This section asks which thickness of a film with (001) faces gives CoNiAs2 (Pnnm) a work function of 4.974 eV, within 0.003 eV. Each run is a PBE calculation in GPAW 26.7.0. Runs are only possible at the following settings: 3.6, 5.4, 7.2 and 9.1 Å.

The search begins at 7.2 Å, with a result of 4.965 eV. That falls short of the target, but with one point we cannot say which way to move. A run at 5.4 Å gives 4.865 eV.

That step led away from the target. Trying 9.1 Å, on the opposite side, gives 4.972 eV. Since this lies within the tolerance, no further runs are needed.

Here are all of the runs from this part, in the order in which they were made.

| thickness (Å) | work function (eV) |
|---|---|
| 7.2 | 4.965 |
| 5.4 | 4.865 |
| 9.1 | 4.972 |